Out of 12 crystals that contain oxygen, we want the one with an electronic permittivity of 5.58, within 0.09. Calculations use r2SCAN in the unnamed plane-wave code and treat one candidate at a time. Each crystal structure was first relaxed with PBEsol, and the calculations started from these geometries. Previous calculations have already given the band gap of all candidates, summarised below.

| candidate | structure | band gap (eV) |
|---|---|---|
| AlCuO2 | R-3m | 2.3 |
| Li3SbO4 | I4/mmm | 2.5 |
| Ba2ZrPbO6 | I4/m | 2.7 |
| SrTiO3 | I4/mcm | 2.4 |
| TiSn3O8 | I-42m | 2.5 |
| Mg3ZnO4 | Cmmm | 4.2 |
| Ba2HfPbO6 | I4/m | 2.8 |
| ZrO2 | P4_2/nmc | 4.6 |
| MgZnO2 | P-4m2 | 2.5 |
| LiAlO2 | R-3m | 7.4 |
| Zr3TiO8 | I-42m | 3.8 |
| Al2O3 | R-3 | 6.8 |

Previous results for crystals that contain oxygen indicate that the electronic permittivity is mostly lower when the band gap is larger. That helps us choose among the candidates.

1. We start with Mg3ZnO4 and obtain 3.35.
2. As the value falls short of the target, the next candidate is chosen with a smaller band gap. This is SrTiO3 (2.4 eV), which yields 5.64.

We have found the crystal we were looking for, after two runs.